### Data for W2SeS3 (Cm): band gap against pressure

For W2SeS3 (Cm), the pressure is to be found at which the band gap equals 0.656 eV to within 0.010 eV. The question is answered by calculations with LDA, using SIESTA. The structures used here were obtained beforehand by relaxation with PBE+D3(BJ). No settings other than 0, 1, 2, 3 and 4 GPa were considered in the calculations.

At 0 GPa, the first run yields 0.830 eV. The extreme setting used first gave too high a value. Consequently, only the settings on one side were left to be tried, and the run with 2 GPa followed, yielding 0.702 eV. By a linear estimate from the last two runs, the target lies at about 2.7 GPa. The run is made at the nearest available setting, 3 GPa, and gives 0.654 eV. This value lies within the tolerance, so the search was concluded after three runs.